Among 13 crystals that contain oxygen, I am looking for one with a maximum zone-centre phonon frequency without LO shift of 625.87 cm⁻¹, within 20.00 cm⁻¹. I calculate the maximum zone-centre phonon frequency without LO shift one candidate at a time with MACE-MPA-0 in MACE.

Before choosing, I collected the mean nearest-neighbour distance of each candidate from earlier calculations, as shown in the following table.

| candidate | structure | mean nearest-neighbour distance (Å) |
|---|---|---|
| SrCeO3 | P3m1 | 2.3110 |
| V3IrO8 | C2/m | 1.9324 |
| ScInSiSnO7 | P1 | 1.8371 |
| ZrNbPb2O6 | Pmm2 | 2.1095 |
| Ba2TiTaO6 | Fm-3m | 2.2146 |
| NbAlO4 | Pmn2_1 | 1.8805 |
| Ti4In2SiO | P-3m1 | 2.4610 |
| LaLuGa2O6 | P4/mmm | 2.0833 |
| KLiTa2O6 | Pmm2 | 2.0356 |
| ZrSnO4 | Cmmm | 2.1049 |
| La2TiFeO6 | Fm-3m | 2.1253 |
| HfRuSn2O6 | I4/m | 2.1322 |
| Ga2InCuO4 | P-6m2 | 1.9970 |

Earlier results for crystals that contain oxygen show that those with a larger mean nearest-neighbour distance mostly have a lower maximum zone-centre phonon frequency without LO shift, and I used this to guide my choice.

Starting with Ga2InCuO4, I get 670.21 cm⁻¹ for the maximum zone-centre phonon frequency without LO shift. Since the result is too high, I moved to KLiTa2O6, whose mean nearest-neighbour distance is larger at 2.0356 Å. The result is 836.51 cm⁻¹. The result for KLiTa2O6 moved away from the target, against the rule of thumb, so the mean nearest-neighbour distance is not all that counts. I continue the search. Since the result is too high, I moved to Ba2TiTaO6, whose mean nearest-neighbour distance is larger at 2.2146 Å. The result is 625.19 cm⁻¹. I therefore ended the search here, since this is the crystal I set out to find.